The question: at which biaxial strain in the (001) plane does the volume per atom of CaCl2 (fluorite) reach 24.800 Å³, within 0.060 Å³? We answer it with AM05 calculations in VASP 6.6.1. The setting is limited to a fixed set. It can take 0, +1, +2 and +3 %, and nothing in between.

First run: +3 %. Result: 26.113 Å³.

The current result is too high. We know that stretching a crystal usually gives it more volume. So we move to +2 %. The result there is 25.677 Å³.

A straight line through the last two runs reaches the target at about 0.0 %. The nearest available setting is 0 %. It gives 24.837 Å³.

The result lies within the tolerance, so the search is over.

Below are all the runs from above. They appear in the order in which they were made.

```
strain (%)  volume per atom (Å³)
3                         26.113
2                         25.677
0                         24.837
```